**An elastic constant C44 to order: picking from crystals of space group Fd-3m**

One by one, 8 crystals of space group Fd-3m can be calculated with r2SCAN in VASP 6.6.1. The question is which of them has an elastic constant C44 of 40.89 GPa, within 2.00 GPa.

From earlier calculations, the volume per atom of each candidate is already known:

```
candidate,volume per atom (Å³)
SnTe2,33.7
ZrS2,23.8
TaW,16.8
TiS2,19.7
WS2,17.6
NbW,16.8
VO2,11.2
MnO2,10.8
```

The search is guided by earlier results for crystals of space group Fd-3m, in which a larger volume per atom usually came with a lower elastic constant C44.

We begin with ZrS2. Its elastic constant C44 comes out as 38.08 GPa. The result lies below the target. We move to a crystal with a smaller volume per atom, TiS2 (19.7 Å³), and get 41.89 GPa. That matches the target of 40.89 GPa within the tolerance, so the search ends with this crystal.